**Biaxial strain in the (100) plane required for a target mean nearest-neighbour distance of Ba2HfTiO6 (P4/mmm)**

At which biaxial strain in the (100) plane does the mean nearest-neighbour distance of Ba2HfTiO6 (P4/mmm) reach 2.191 Å, within 0.001 Å? Calculations with r2SCAN in VASP answer this. The accessible settings are limited to -1.6, -0.8, 0, +0.8 and +1.6 %.

At 0 %, the first result is 2.183 Å. Because stretching a crystal usually moves its atoms apart, a value that is too low calls for a move to +1.6 %. That setting gives 2.191 Å. This meets the target within the tolerance, and no further runs are needed.